**Finding the share of Cl replaced by Br that gives Mg4AsCl5 (P-62m) a chosen lattice parameter a**

For Mg4AsCl5 (P-62m), the question is which share of Cl replaced by Br gives a lattice parameter a of 7.3799 Å within 0.0050 Å. It is answered with PET-OMAD-S+D3(BJ) calculations, run in UPET 0.3.1. Calculations can be run only at the settings 0, 60, 80 and 100 %, so the answer has to be taken from among these values.

The first run, at 80 %, gives 7.5460 Å.

The value is too high, but one run alone does not show the direction. A run at 0 % follows and gives 7.3818 Å. The target, 7.3799 Å, is reached within the tolerance, so the search ends.